Search over 13 crystals of four elements for a refractive index of 3.3, within 0.1. Method: PBE. Program: Quantum ESPRESSO. One candidate per run. Structures were relaxed with PBEsol before these calculations.

The band gap of each candidate is known from earlier calculations. The table lists them.

```
candidate           band gap (eV)
YScInN3 (P3m1)                1.2
BaSrTi2O6 (Amm2)              2.0
AlBPN (I2_12_12_1)            0.6
YScGaN3 (P3m1)                0.8
Ba2LaTaO6 (Fm-3m)             3.6
ZrSi4GeN8 (F-43m)             2.9
Li2NbAgS4 (P-42m)             2.1
Na2LiAlH6 (Fm-3m)             2.7
RbKPtCl6 (F-43m)              1.8
Mg4TiSiO8 (F-43m)             4.7
NaLiNb2O6 (R3)                3.2
KAlMo2O8 (P-3m1)              4.0
Cs2AlAgF6 (Fm-3m)             3.5
```

For crystals of four elements, earlier results indicate that the refractive index is mostly lower where the band gap is larger. The search uses this to decide which candidate to try. Starting with Li2NbAgS4 gives a refractive index of 1.9. The result is below the target. AlBPN has a smaller band gap (0.6 eV) and is tried next. It gives 3.3. This crystal meets the target. Done.